The goal is a minimum direct gap of 0.546 eV, within 0.006 eV, for Na3Sb (P6_3/mmc), and the setting we vary is the thickness of a film with (0001) faces. All runs use PBEsol in GPAW 26.7.0. Before these calculations, all structures were relaxed with r2SCAN. The settings open to us are 4.8, 9.5, 14.3 and 19.1 Å, and no runs are possible in between.

The search begins at 9.5 Å, where the value is 0.598 eV.

The value is too high, and one run cannot show which direction helps, so we add a run at 14.3 Å, giving 0.549 eV.

This meets the tolerance, and the search is finished.